The aim is to determine the biaxial strain in the (001) plane for which FeOF (Pmn2_1) attains a volume per atom of 10.495 Å³, within a tolerance of 0.010 Å³. The calculations are carried out in GPAW with PBEsol. Calculations are available only at the following settings: -3.6, -2.4, -1.2 and 0 %.

The search begins at 0 %, where the result is 10.672 Å³. So far the result is too high. It is known that stretching a crystal usually gives it more volume. The search therefore moves to −1.2 %, which yields 10.588 Å³. Linear estimation from the two latest results suggests a setting of about −2.5 %. The nearest one available, −2.4 %, returns 10.498 Å³. The deviation from the target is within the tolerance, and the search stops here.